The question is which of 12 crystals of space group R-3m that contain hydrogen has an effective electron mass of 0.13 mₑ, within 0.02 mₑ. I calculated candidates one at a time using PBEsol in VASP.

Earlier calculations already give the minimum direct gap for all candidates. Here they are:

```
candidate,minimum direct gap (eV)
Na2HCl,3.981
Cs2HF,3.361
KHF2,6.920
LiAgH2,0.738
AgHF2,1.407
Li2HCl,3.896
LiAg3H4F8,1.742
Li3AgH4,1.068
CsNaH2,2.246
NaHF2,7.077
LiHF2,8.325
Al3GaH12,3.054
```

In earlier results for crystals of space group R-3m that contain hydrogen, the effective electron mass is mostly larger when the minimum direct gap is larger. This trend guides the choice.

First candidate: LiHF2, with 0.74 mₑ. To bring the value down I chose LiAgH2, with a smaller minimum direct gap (0.738 eV). It gives 0.14 mₑ. This crystal is the match, and the search is finished after two runs.